Among 10 crystals that contain fluorine, we seek a density of 4.935 g/cm³, allowing a deviation of 0.200 g/cm³. Calculations with PBE in VASP proceed one candidate at a time. We know the mean atomic mass of all candidates in advance, as the table below shows.

| candidate | mean atomic mass (u) |
|---|---|
| NbAl2F3 (R-3m) | 33.98 |
| YF7 (Fm-3m) | 27.74 |
| C3F4 (Pbcn) | 16.00 |
| ZrF2 (P1) | 43.07 |
| LaScF (P-6m2) | 67.62 |
| SrTlF3 (P-6m2) | 69.80 |
| Sn2F (Pn-3m) | 85.47 |
| Tm2GeF2 (P-3m1) | 89.70 |
| LuTi3F (Pm-3m) | 67.51 |
| Lu4SiF (P4/mmm) | 124.49 |

Earlier calculations on crystals that contain fluorine reveal a trend: the crystals with a higher mean atomic mass mostly show a higher density as well. The search follows this trend. The search starts with YF7. Its density is 4.304 g/cm³. We are below the target and move to ZrF2, whose mean atomic mass of 43.07 u is higher. This gives 4.530 g/cm³. From a linear estimate through the last two points, the target requires a mean atomic mass near 70.54 u. The nearest remaining candidate is SrTlF3, at 69.80 u, which gives 4.888 g/cm³. The crystal therefore satisfies the condition, and the search stops here.